At what strain along [111] under uniaxial stress does the density of BaPtP (P2_13) reach 8.74 g/cm³, to within 0.01 g/cm³? We answer this with calculations using PBEsol in GPAW. Only the settings -3, -1.5, 0, +1.5 and +3 % are open to calculation, and no values in between can be tried.

The first run, at 0 %, gives 8.69 g/cm³. So far the value is too low. Physics gives a clear hint here: stretching a crystal usually lowers its density. Following that hint, we move to -3 % and obtain 8.79 g/cm³.

Drawing a straight line through the last two results, we expect the target at roughly -1.5 %. We run at -1.5 %, the closest available setting, and obtain 8.74 g/cm³. This is within the tolerance, and the search ends here after three runs.